We look for the pressure at which W4Te3S5 (Pm) has a density of 9.240 g/cm³. A deviation of up to 0.030 g/cm³ is accepted. The calculations use PBE+D3(BJ) in GPAW. The only settings that can be computed are 0, 1, 2, 3 and 4 GPa.

The first run is at 4 GPa. It gives 9.487 g/cm³. The last value was too high. It is known that pressure raises the density. We therefore try 2 GPa. With this setting the result is 9.239 g/cm³. The result lies within the tolerance. The search took two runs in total.